Tuning the mean nearest-neighbour distance of ZrSe2 (CdI2 type) by biaxial strain in the (0001) plane

Goal: find the biaxial strain in the (0001) plane at which the mean nearest-neighbour distance of ZrSe2 (CdI2 type) equals 2.671 Å to within 0.001 Å. Method: LDA calculations in Quantum ESPRESSO 7.5. The available settings are -1, 0, +1 and +2 %. Values between them cannot be run.

At -1 %, the first run gives 2.651 Å. At this point the result is too low. It is known that stretching a crystal usually moves its atoms apart. Applying this, the next setting is 0 %, and the run gives 2.657 Å. A linear estimate from the last two runs puts the target near +2.3 %. We use the closest available setting, +2 %. It gives 2.671 Å. The result meets the target of 2.671 Å within the tolerance. The search stops here.

The runs described in this section appear in the table below, in the order in which they were carried out.

| strain (%) | mean nearest-neighbour distance (Å) |
|---|---|
| -1 | 2.651 |
| 0 | 2.657 |
| 2 | 2.671 |